The target is a band gap of 1.098 eV ± 0.050 eV for WSeS (P-3m1). The number of layers is varied, and each setting is evaluated with PBE+D3(BJ) in VASP 6.6.1. Calculations are available only at 1, 2, 3 and 4 layers.

The first run, at 4 layers, gave 0.853 eV. The first run was made at the extreme end of the available settings, and its result was too low. Only settings on one side therefore remain, and 3 layers was taken next. It gave 0.901 eV. The last step went in the right direction but not far enough, so the next run was made further on, at 1 layer. It gave 1.786 eV. With the target between the values at 1 layer and 3 layers, an intermediate setting of 2 layers was chosen. This yielded 1.079 eV. With this result inside the tolerance, the search was concluded after four runs.

For reference, the runs described above are tabulated below in order of execution.

```
layers  band gap (eV)
4               0.853
3               0.901
1               1.786
2               1.079
```